Find the biaxial strain in the (0001) plane for which the density of states near the Fermi level of Bi3Se4 (R-3m) equals 0.434 states/eV per atom, within 0.007 states/eV per atom. The calculations use LDA and run in SIESTA. The runs can be done at -3, -2, -1 and 0 %. No other settings are possible.

We start at −1 %. The result is 0.448 states/eV per atom.

The value exceeds the target. A second point is needed to see the trend. At 0 % we get 0.411 states/eV per atom.

Compare the neighbouring settings −1 % and 0 %. One result lies above 0.434 states/eV per atom and one below. Neither is within the tolerance, so no setting fits. The nearer result belongs to −1 %: 0.448 states/eV per atom. A straight line between them meets the target at about −0.6 %.